At which volume per atom does the pressure of PbO2 (fluorite) come to 9.7 GPa, within 0.8 GPa? We answer this with BLYP+D4 calculations in the unnamed code. We can run the calculation at 12.362, 13.151, 13.414, 13.677 and 13.94 Å³, and at no other setting.

We start at 13.414 Å³. The result is -1.9 GPa. The value so far is too low. We know that a smaller volume means a higher pressure. The next setting is therefore 12.362 Å³. It gives 10.0 GPa. This is within the tolerance. The search ends.